# Controlling the volume per atom of W (bcc) with the pressure: a worked exercise

Our target is a volume per atom of 16.11 Å³ for W (bcc), with a tolerance of 0.02 Å³. The quantity to vary is the pressure. Calculations are done with revPBE in SIESTA. Runs are possible only at the settings 0, 2, 4 and 6 GPa.

Start with a run at 2 GPa. This gives 16.23 Å³.

Physics helps here: pressure lowers the volume per atom. The current value is too high. So we move to 4 GPa. Its result is 16.12 Å³.

The value matches the target within the tolerance. The search is complete after two runs.